**Minimum direct gap across crystals of two elements**

Among 12 crystals of two elements, I searched for one with a minimum direct gap of 2.5 eV, within 0.2 eV. The calculations used LDA in the unnamed code, one candidate per run. This table lists the known mean atomic mass of every candidate.

```
candidate     structure  mean atomic mass (u)
HfO2           fluorite                    70
BAs         zinc blende                    43
MgTe        zinc blende                    76
Mg2Ge      antifluorite                    40
BN             wurtzite                    12
CdTe        zinc blende                   120
MgSe          rock salt                    52
Al2O3          corundum                    20
InP         zinc blende                    73
PbTe          rock salt                   167
SiC              P6_3mc                    20
GaAs        zinc blende                    72
```

The choice was guided by earlier results for crystals of two elements. In those, a higher mean atomic mass mostly came with a smaller minimum direct gap. The first candidate is PbTe. Its minimum direct gap comes out as 0.6 eV. That is too low. So the next candidate has a lower mean atomic mass: CdTe, at 120 u. It gives 0.6 eV. The result is below the target. I moved to a crystal with a lower mean atomic mass, MgTe with 76 u. It comes out at 2.4 eV. With 2.4 eV, MgTe is within the tolerance. The search ended after three runs.